## Biaxial strain in the (0001) plane needed for a given in-plane stress in Ti3Co3SiGe2 (P-6)

Question: at which biaxial strain in the (0001) plane does the in-plane stress of Ti3Co3SiGe2 (P-6) reach −5.9 GPa, within 0.5 GPa? Calculations with PBE in CP2K answer it. The accessible settings are limited to -2, -1, +1 and +2 %.

First run: +2 %, giving 4.5 GPa. −1 % is chosen next, because the value is too high and more stretching needs more tensile stress. It gives −2.8 GPa. Drawing a straight line through the last two results puts the target near −2.3 %. The run at −2 %, the nearest setting, gives −5.8 GPa. This lies within the tolerance of the target, so no further run is needed. Total: three runs.

The runs above, listed in the order in which they were carried out:

| strain (%) | in-plane stress (GPa) |
|---|---|
| 2 | 4.5 |
| −1 | −2.8 |
| −2 | −5.8 |